Calculations with RPBE in VASP, done one candidate at a time, are used to find which of 9 crystals of two elements has a Young's modulus of 87 GPa within 10 GPa. Each candidate's mean nearest-neighbour distance, taken from earlier calculations, is shown in the following table.

```
candidate	structure	mean nearest-neighbour distance (Å)
SiGe	zinc blende	2.4483
ZnCu	CsCl type	2.6035
HfN	rock salt	2.2801
AlN	rock salt	2.0458
CoSi2	fluorite	2.3310
ScN	rock salt	2.2761
Si3Sn5	P-43m	2.7016
NbN	rock salt	2.2194
PbS	rock salt	3.0311
```

Within crystals of two elements, earlier results link a larger mean nearest-neighbour distance to a lower Young's modulus in most cases, which guides the choice of candidates.

1. The search opens with AlN, whose Young's modulus comes out as 482 GPa.
2. Too high a value calls for a larger mean nearest-neighbour distance. The candidate Si3Sn5, with 2.7016 Å, is calculated next and gives 74 GPa.
3. Linear estimate: a mean nearest-neighbour distance near 2.6807 Å. The closest remaining candidate is ZnCu, at 2.6035 Å, with a result of 83 GPa.

With this result, the crystal sought has been found, and the search stops after three runs.